Calculations with PBEsol in FLEUR are used to find the biaxial strain in the (110) plane at which the band gap of CaO (rock salt) equals 3.53 eV within 0.01 eV. The crystal structures were relaxed beforehand with HSE06. Only the settings -3.6, -2.4, -1.2 and 0 % are available for calculation, and no values in between can be run.

The first run, at -2.4 %, gives 3.43 eV. Since the result is too low and a single run says nothing about direction, -1.2 % is tried next. The result is 3.49 eV. A straight line through the last two runs reaches the target at about -0.4 %. The nearest available setting, 0 %, gives 3.55 eV. Between the adjacent settings -1.2 % and 0 % the result crosses 3.53 eV, but neither lands within the tolerance, so no available setting fits. The nearest result is 3.55 eV, from 0 %. A straight line through both results meets the target at roughly -0.4 %.